The task is to find, among 13 crystals of space group Pm, a crystal with a density of 10.891 g/cm³ within 0.300 g/cm³. We use MACE-MPA-0 in MACE and treat the candidates one by one.

Each candidate comes with a known mean atomic mass, listed here.

| candidate | mean atomic mass (u) |
|---|---|
| Zr3HfSe8 | 90.3 |
| PdPt3Si4 | 100.5 |
| BaZrAl4SiGe3 | 58.2 |
| Si5Ge5Sn2 | 61.7 |
| Si16Ge2SnPb | 46.0 |
| BaTiO3 | 46.6 |
| Al2Ga2AsP3 | 45.2 |
| TiSiSn2O8 | 36.8 |
| HfSi5C6 | 32.6 |
| Ni2PdPtSiGe3 | 83.1 |
| Si4GePbN8 | 36.0 |
| TiPt2IrSi4 | 92.8 |
| HfTi3Si2Ge2 | 65.4 |

Within crystals of space group Pm, a crystal with a higher mean atomic mass mostly also has a higher density, according to earlier results. The choice of the next candidate rests on this.

A first calculation, for TiPt2IrSi4, returns 10.238 g/cm³. This result is too low, so we turn to a crystal with a higher mean atomic mass: PdPt3Si4, whose mean atomic mass is 100.5 u. It gives 11.064 g/cm³. This crystal matches the target 10.891 g/cm³ and ends the search after two runs.